# Step by step: choosing the biaxial strain in the (001) plane for a wanted density in Si3SnO8 (C2)

In this example, the question is at which biaxial strain in the (001) plane the density of Si3SnO8 (C2) reaches 2.888 g/cm³, within 0.020 g/cm³. To answer it, we run calculations with r2SCAN in VASP 6.6.1. Before you choose, check which settings are available. The calculations exist only for 0, +1.5, +3 and +4.5 %.

As a first run, we take +1.5 %. This gives 2.942 g/cm³. So far the value is too high. Since stretching a crystal usually lowers its density, the next setting should lie on the side this points to, so we try +3 %. It gives 2.857 g/cm³. Neighbouring settings +1.5 % and +3 % bracket the target of 2.888 g/cm³, yet neither comes within the tolerance, so no setting works here. Of the two, +3 % comes closest, giving 2.857 g/cm³. Drawing a straight line between the two results, we would reach the target at about +2.5 %.